Goal for K3TeF (Pm-3m): find the share of F replaced by H at which its lattice parameter a reaches 7.470 Å, within 0.006 Å. We calculate this with PET-MAD-S 1.6 in UPET 0.3.1. The available settings are limited to 0, 33.3, 66.7 and 100 %, and the answer must be sought among these.

The first run, at 33.3 %, gives 7.436 Å.

That falls short, but one run isn't enough to pick a direction. At 100 % we get 7.508 Å.

Drawing a straight line through the last two points puts the target near 65 %. So next is 66.7 %: 7.474 Å.

Close enough to 7.470 Å, so we're done.

Here are all the runs from above, in the order they were made:

| share replaced (%) | a (Å) |
|---|---|
| 33.3 | 7.436 |
| 100 | 7.508 |
| 66.7 | 7.474 |